The aim here is to find the strain along [010] under uniaxial stress at which Al5GaInAs7 (Cm) has a uniaxial stress of 1.1 GPa, within 0.2 GPa. The uniaxial stress was calculated with PBE in VASP 6.6.1. Runs could be performed only at -2, -1, +1 and +2 %.

Starting at +2 %, we obtain 1.9 GPa. Our value is too high. We know that more stretching needs more tensile stress, so the next setting to try is -1 %, and it yields -1.0 GPa. Fitting a straight line to the last two points gives an estimate of about +1.2 %. The next run is at the nearest available setting, +1 %, and gives 1.0 GPa. That result lies within the tolerance, so the search stops after three runs.